A series of PBE calculations with GPAW with local orbitals was used to identify the strain along [001] under uniaxial stress at which the minimum direct gap of ZnBeS2 (P-4m2) comes to 3.25 eV, within 0.01 eV. The crystal structures had previously been relaxed with PBEsol. Calculations are available only at the following settings: -3.6, -2.4, -1.2 and 0 %.

The first setting, -1.2 %, gives a value of 3.28 eV. This is too high, and since the direction of change is not yet known, a second run was made at 0 %. It gives 3.32 eV. A linear estimate from the last two results places the target near -2.1 %. At the closest available setting, -2.4 %, we obtain 3.25 eV. This lies within the tolerance of the target value, and the search therefore stops here.

For reference, all calculations are collected below in the sequence in which they were carried out.

<table>
<tr><th>strain (%)</th><th>minimum direct gap (eV)</th></tr>
<tr><td>-1.2</td><td>3.28</td></tr>
<tr><td>0</td><td>3.32</td></tr>
<tr><td>-2.4</td><td>3.25</td></tr>
</table>